We search for the strain along [11-20] under uniaxial stress that sets the mean nearest-neighbour distance of Sc4Mn7Al (P-3m1) to 2.511 Å within 0.002 Å. Each run uses PET-OMAD-S in UPET 0.3.1. Calculations are available only at -3, -2, -1 and 0 %.

We start at −2 %. This gives 2.498 Å. The result to date is too low. The next step follows from the fact that stretching a crystal usually moves its atoms apart. Setting −1 % gives 2.511 Å. It matches 2.511 Å within the tolerance. The search ends after two runs.